Goal for Al (fcc): find the pressure that gives a change in volume per atom of -9.61 %, to within 0.40 %. Runs are done in VASP at the r2SCAN level. The available settings are 4, 8, 12 and 16 GPa, and no others can be run.

First run at 16 GPa: -12.15 %. Too low on the first run, which already used an extreme setting. The remaining choices all lie on one side. Trying 8 GPa: -7.02 %. On a linear estimate the target lies at about 12.0 GPa. The closest setting that can be run is 12 GPa: -9.76 %. That is within the tolerance of the target, so the search stops here.